Matching a desired electron affinity within films with (11-20) faces that contain arsenic

The aim is to find, among 10 films with (11-20) faces that contain arsenic, a crystal whose electron affinity is 5.0 eV within 0.1 eV. Each candidate is calculated in turn with r2SCAN+rVV10 in VASP 6.6.1. Structure relaxation had been done separately with r2SCAN. The table below gives the band gap of each candidate. All values come from earlier calculations.

```
candidate         crystal structure    film  band gap (eV)
Al2SbAs(11-20)                  R3m   4.2 Å            2.0
Ga2SbAs(11-20)                 P3m1   8.3 Å            1.3
Ga2AsN(11-20)                   R3m   7.2 Å            0.8
GaInAsN(11-20)                 P3m1   7.5 Å            0.8
In2AsP(11-20)                  P3m1   4.2 Å            2.2
AlGa2As3(11-20)                P3m1  10.0 Å            1.1
Al3BiSbAs(11-20)               P3m1   8.6 Å            1.0
AlInAs2(11-20)                  R3m   8.4 Å            1.5
GaAlAs2(11-20)                  R3m   6.0 Å            0.6
Al3SbAs2(11-20)                P3m1   6.2 Å            0.4
```

We rely on a trend found in earlier results for films with (11-20) faces that contain arsenic. A larger band gap there mostly comes with a smaller electron affinity. This trend informs which candidate to try. The search starts with In2AsP(11-20), which gives 3.5 eV. Too low a result calls for a smaller band gap. The candidate Al3SbAs2(11-20), at 0.4 eV, gives 5.0 eV. The result agrees with the target of 5.0 eV within the tolerance. This crystal is the one looked for.